## Picking from crystals of space group C2/m by mean nearest-neighbour distance

Target mean nearest-neighbour distance: 2.69 Å, within 0.02 Å. Candidates: 11 crystals of space group C2/m. Calculated one by one, PBE, the unnamed code. Known mean atomic mass for each candidate:

```
candidate  mean atomic mass (u)
Na3WMo2O6                 45.06
Ca4NbAsS8                 41.76
Fe3Ni2                    56.98
Mn2P2O7                   25.80
Ca4NbSbS8                 45.10
Ca4NbBiS8                 51.33
Nb3Cr2N5                  45.27
HfVCr4C4                  48.55
Fe2NiPt                   91.37
Ni2AgAu                  105.56
Sc7GaN8                   31.03
```

Earlier results on crystals of space group C2/m: mean atomic mass and mean nearest-neighbour distance mostly rise together. A higher mean atomic mass usually means a larger mean nearest-neighbour distance. This guides which candidate to try.

First calculation, HfVCr4C4: 1.99 Å. Under target, so higher mean atomic mass next. Candidate Fe2NiPt, mean atomic mass 91.37 u. Result: 2.56 Å. From the last two results, a straight line points to a mean atomic mass of about 101.14 u. Ran Ni2AgAu (105.56 u): 2.69 Å. The crystal we looked for is found. The search ends.